## Finding a target maximum zone-centre phonon frequency without LO shift among crystals that contain sodium

In this part I wanted to find out which of 14 crystals that contain sodium has a maximum zone-centre phonon frequency without LO shift of 335.24 cm⁻¹, within 20.00 cm⁻¹. I calculated the maximum zone-centre phonon frequency without LO shift for one candidate at a time with PBEsol in VASP. For every candidate the mean atomic mass was known beforehand, as shown in the table.

```
candidate          structure  mean atomic mass (u)
RbNaI2O8                R-3m                    41
BaNa2SiTe4             I-42m                    90
CsNaI2O8                R-3m                    45
Na2NiO2                 Immm                    27
NaCdCl3     cubic perovskite                    48
NaCrO2                  R-3m                    27
Cs2NaBiBr6             Fm-3m                    98
NaSrCO3F               P-6m2                    27
NaZnF3      cubic perovskite                    29
RbNaF2                  R-3m                    37
NaSc2AgO4               C2/m                    36
Na2MgZnAs2             P-4m2                    48
Rb2NaBiF6             P4/mmm                    52
Na3VSe4                I-43m                    54
```

Among crystals that contain sodium, a higher mean atomic mass mostly goes with a lower maximum zone-centre phonon frequency without LO shift, according to earlier results. This helped me decide which candidate to try. For RbNaI2O8, the first candidate, I got a maximum zone-centre phonon frequency without LO shift of 842.18 cm⁻¹. Because the result was too high, I looked for a higher mean atomic mass and chose BaNa2SiTe4 at 90 u. I got 344.42 cm⁻¹. So this is the crystal I was searching for, and I stopped at this point.